In this example we ask which of 12 films that contain sulfur has an ionisation energy of 5.521 eV, within 0.090 eV. The ionisation energy is calculated for one candidate at a time, using TPSS in VASP 6.6.1. The geometry of each crystal was fixed in advance by a relaxation with PBEsol. The following table gives the band gap for every candidate. These values were obtained in earlier calculations.

```
candidate,crystal structure,film,band gap (eV)
SnPbSeS(11-20),R3m,8.4 Å,1.01
BiS2(001),C2/m,4.4 Å,1.66
Zr2SO3(100),–,"10 Å, S at the surface",1.53
BeCdSeS(11-20),R3m,7.7 Å,2.53
Ti2SO3(001),–,"9 Å, S at the surface",2.08
BaSn2PbS4(010),–,"12 Å, Pb at the surface",1.88
MgZn3Se2S2(11-20),P3m1,9.8 Å,2.53
MgZn3SeS3(010),Cm,3.9 Å,3.39
BaSnS2(010),–,"12 Å, Ba at the surface",1.91
MgCd2S3(11-20),P3m1,4.1 Å,2.76
ZnCd2SeS2(100),I-4m2,8.1 Å,1.73
Pb2SeS(110),P4/mmm,6.0 Å,1.44
```

Within films that contain sulfur, earlier results show that the ionisation energy is mostly higher when the band gap is larger. This observation guides the choice that follows.

Our starting candidate is ZnCd2SeS2(100), whose ionisation energy is found to be 5.709 eV. We are above the target, so we look for a smaller band gap. The choice falls on BiS2(001), with 1.66 eV, which gives 5.557 eV. This crystal meets the target within the tolerance, which concludes the search.